Screening crystals of three elements for a target band gap

Among 11 crystals of three elements, the one with a band gap of 10.5 eV, within 0.3 eV, was sought by calculating one candidate after another with G0W0@PBEsol in VASP. The geometries were taken from an earlier relaxation with LDA.

Known values of the mean atomic mass for all candidates are collected in the following table.

\begin{tabular}{lrr}
\hline
candidate & structure & mean atomic mass (u) \\
\hline
Na3ClO & Pm-3m & 24.08 \\
LiGaO2 & P4/mmm & 27.17 \\
CsPbBr3 & cubic perovskite & 115.96 \\
NaYF4 & R-3m & 31.31 \\
GaAlN2 & P-4m2 & 31.18 \\
InAlN2 & R-3m & 42.45 \\
BaClF & half-Heusler & 63.93 \\
MgHgS2 & R3m & 72.25 \\
ZrTiO4 & I-4m2 & 33.85 \\
Li3PS4 & I-42m & 22.50 \\
ScNiSb & half-Heusler & 75.14 \\
\hline
\end{tabular}

Among crystals of three elements, a higher mean atomic mass has mostly gone along with a smaller band gap in earlier results, which served as a guide in this search. For CsPbBr3, the first candidate, the calculated band gap is 2.2 eV. Being too low, the result leads to NaYF4, a candidate with a lower mean atomic mass of 31.31 u. Its calculation gives 10.6 eV. This is the crystal the search was looking for, so no further candidates were examined.